## Adjustment of biaxial strain in the (001) plane to reach the required mean nearest-neighbour distance of Ga3In5O12 (P1)

Target: a mean nearest-neighbour distance of 2.0325 Å for Ga3In5O12 (P1), tolerance 0.0010 Å. Variable: biaxial strain in the (001) plane. Calculations: PBE in VASP 6.6.1. The accessible settings are limited to -1, 0, +1 and +2 %.

At 0 %, the first result is 2.0405 Å. Stretching a crystal usually moves its atoms apart. With the value too high, this points to −1 % as the next setting. Result: 2.0328 Å. The target of 2.0325 Å is met within tolerance, and the search stops here.